The density of Mg2In2O5 (P6_3/mmc) should come to 4.87 g/cm³, within 0.01 g/cm³. Calculations in VASP 6.6.1 with PBE show at which biaxial strain in the (11-20) plane this happens. Runs are possible only at -2, -1, 0, +1 and +2 %.

We start at +2 % and get 4.84 g/cm³.

Because stretching a crystal usually lowers its density, a value that is too low calls for a step toward +1 %. That run yields 4.89 g/cm³. The target, 4.87 g/cm³, falls between two neighbouring settings, +1 % and +2 %. Neither result lies within the tolerance, so no setting fits. +1 % comes nearest with 4.89 g/cm³. By linear interpolation, the target corresponds to about +1.4 %.